The target is an effective electron mass of 1.502 mₑ, with a tolerance of 0.060 mₑ, and the candidates are 13 crystals of space group R-3m. Their effective electron mass is calculated one by one with PBEsol in GPAW 26.7.0.

For each candidate, the band gap is already known from earlier calculations. These values are listed below.

```
candidate   band gap (eV)
CsIF2               2.471
Y4Ti3SnO14          3.004
RbIF2               2.499
KIF2                2.557
CsPt2S3             1.250
CsBiTe2             1.008
NaAgF2              1.274
NaLuS2              2.085
CsBiSe2             0.969
HfSn3S8             0.609
KLuS2               2.104
LuAgO2              2.148
Ba3Mn2O8            1.010
```

Earlier results for crystals of space group R-3m indicate that a larger band gap mostly goes together with a larger effective electron mass. The choice of candidates was based on this. As a starting point, CsIF2 is calculated, giving an effective electron mass of 0.948 mₑ. This is too low, so a crystal with a larger band gap is tried next: Y4Ti3SnO14, whose band gap is 3.004 eV. It gives 1.512 mₑ. With 1.512 mₑ, Y4Ti3SnO14 meets the target of 1.502 mₑ, and the search ends after two runs.